**Finding the pressure that gives Ca2ZrTiO6 (P4/mmm) a chosen density**

For Ca2ZrTiO6 (P4/mmm), the density should reach 4.04 g/cm³, within 0.01 g/cm³. The pressure needed is found with SevenNet-l3i5 in SevenNet 0.13.0. Calculations are available only at 0, 3, 6 and 9 GPa.

The first result, at 0 GPa, is 3.97 g/cm³. 3 GPa comes next and gives 4.04 g/cm³. It was chosen because the value so far is too low and pressure raises the density. That lies close enough to the target of 4.04 g/cm³, and the search stops here.